A target volume per atom among crystals of space group Cm that contain tin

To find which of 13 crystals of space group Cm that contain tin reaches a volume per atom of 23.5 Å³ within 0.8 Å³, calculations with r2SCAN in VASP 6.6.1 are made candidate by candidate.

The following table gives the known mean atomic mass of each candidate.

```
candidate      mean atomic mass (u)
TiSn3TeSe3S4                     75
Si4Ge2Sn3C5                      48
Si3Ge2Sn3PbC3                    69
MgZn6SnO8                        41
Si5GeSnC3                        37
GeSnTe2                         112
Ge2Sn2Te3Se                     106
Mg2SiGeSn2O10                    34
HfSi2SnO8                        40
Ni3SiSn3                         80
Si3Ge5SnPb                       77
SiSn3Pb2                        133
Si2Ge7Sn3                        77
```

The choice is guided by earlier results for crystals of space group Cm that contain tin: in these, a higher mean atomic mass mostly comes with a larger volume per atom.

First comes SiSn3Pb2, with a volume per atom of 34.4 Å³. Next, because the value is too high, comes Ni3SiSn3, whose mean atomic mass of 80 u is lower. Its result is 16.4 Å³. Linear estimation from the last two results suggests a mean atomic mass of about 101 u. Nearest among those left is Ge2Sn2Te3Se, with 106 u, which gives 29.4 Å³. Taken together, the results so far and the rule guiding the search place the sought crystal at a mean atomic mass between 80 u and 106 u. None of the candidates not yet computed falls in that range, so the search closes after three runs without a match. The nearest value came from Ge2Sn2Te3Se, at 29.4 Å³.